On the share of Y replaced by Al required for a prescribed formation energy of YScN2 (C2)

This section determines the share of Y replaced by Al at which the formation energy of YScN2 (C2) equals -1.47 eV/atom to within 0.02 eV/atom, using PBE calculations in the unnamed code. The available runs are restricted to 0, 33.3, 66.7 and 100 %, and no intermediate settings can be computed.

The first run, at 0 %, gives -1.74 eV/atom. The search began at an extreme of the available settings. The value obtained there was too low, which leaves only settings on one side. Of these, 33.3 % is taken next and gives -1.58 eV/atom. The straight line through the two most recent results meets the target at roughly 56 %. At 66.7 %, the nearest setting that can be used, the calculation gives -1.47 eV/atom. With this result inside the tolerance, the search ends.

For reference, the runs described above are tabulated below in the sequence in which they were carried out.

| share replaced (%) | formation energy (eV/atom) |
|---|---|
| 0 | -1.74 |
| 33.3 | -1.58 |
| 66.7 | -1.47 |